# The elastic constant C33 of crystals that contain platinum and how to select by it

Using PBE calculations in the unnamed plane-wave code, one crystal at a time, we look among 13 crystals that contain platinum for an elastic constant C33 of 102.1 GPa, within 10.0 GPa. We start from what earlier calculations have already established, namely the formation energy of each candidate, given in the table that follows.

```
candidate           formation energy (eV/atom)
NiPtSn2 (P-3m1)                         -0.427
Al3NiPt (P3m1)                          -0.793
Fe2Ni9Pt (P-3m1)                        -0.071
Cs4PtRhF12 (P-3m1)                      -2.208
LaAl3Pt (I4mm)                          -0.857
Cs4PtRuF12 (P-3m1)                      -2.265
Y2ZnPt (P4/mmm)                         -0.799
CsTlPtBr3Cl3 (R3m)                      -0.994
CsKPtBr3Cl3 (R3m)                       -1.199
PtRu5 (P-6m2)                            0.007
NiCu3Pt2 (P-3m1)                        -0.068
Al2CoPt (P4/mmm)                        -0.759
HfPtBi (I4mm)                           -0.500
```

Earlier results give a useful hint here. For crystals that contain platinum, a higher formation energy mostly goes together with a higher elastic constant C33, so we can use the formation energy of each candidate to guide the choice.

We start with Cs4PtRhF12, for which the calculation gives 18.0 GPa. Since the result is too low, we choose CsKPtBr3Cl3, whose formation energy of -1.199 eV/atom is higher. The calculation gives 17.6 GPa. The result for CsKPtBr3Cl3 moved away from the target, against the rule of thumb, so the formation energy is not all that counts. We continue the search. We are below the target and therefore move to a higher formation energy. For Y2ZnPt, at -0.799 eV/atom, we find 108.5 GPa. This crystal is therefore the one we were looking for.